### Minimum direct gap of TiCd2SnO6 (R3) as a function of biaxial strain in the (0001) plane

At which biaxial strain in the (0001) plane does the minimum direct gap of TiCd2SnO6 (R3) reach 2.226 eV, to within 0.010 eV? Calculations with PBEsol in VASP 6.6.1 answer this. Runs are possible only at -1, 0, +1 and +2 %.

A first run is made at +2 %. It gives 2.133 eV. The first run used the setting at one end of the range, and its value was too low. Only settings on one side remain, so 0 % is next. It gives 2.297 eV.

The last two runs, joined by a straight line, point to about +0.9 %. The run is made at +1 %, the nearest setting, and gives 2.222 eV. This lies close enough to the target of 2.226 eV, and the search stops after three runs.